Screening of elemental crystals for shear modulus

For 10 elemental crystals, the question is which one reaches a shear modulus of 87 GPa within 3 GPa. One candidate after another is calculated with SevenNet-0, using SevenNet. Known from earlier calculations, the mean nearest-neighbour distance of the candidates is as follows.

| candidate | structure | mean nearest-neighbour distance (Å) |
|---|---|---|
| As | Pm-3m | 2.73 |
| W | bcc | 2.76 |
| Rh | fcc | 2.72 |
| Mo | bcc | 2.74 |
| Bi | Pm-3m | 3.28 |
| Al | hcp | 2.85 |
| Al | P6_3/mmc | 2.85 |
| Sb | Pm-3m | 3.11 |
| Pd | hcp | 2.80 |
| C | diamond | 1.55 |

Among elemental crystals, a larger mean nearest-neighbour distance has mostly gone with a lower shear modulus in earlier results. The choice of candidate follows this.

First in line is Bi. Its calculated shear modulus is 20 GPa. Because the last result is too low, Al (hcp) is chosen next for its smaller mean nearest-neighbour distance, 2.85 Å. It yields 22 GPa. Too low a result leads to As, a candidate with a smaller mean nearest-neighbour distance (2.73 Å). The calculation gives 48 GPa. The last two results, on a straight line, point to a mean nearest-neighbour distance near 2.55 Å. Among the candidates not yet calculated, Rh (2.72 Å) lies nearest and gives 63 GPa. This is too low, so a crystal with a smaller mean nearest-neighbour distance comes next: C, whose mean nearest-neighbour distance is 1.55 Å. It gives 274 GPa. The search ended without a match. Based on the results gathered and the rule that guided the search, the wanted crystal was expected to have a mean nearest-neighbour distance between 1.55 Å and 2.72 Å, yet none of the untried candidates fell within that range. The closest result was that of Rh, at 63 GPa.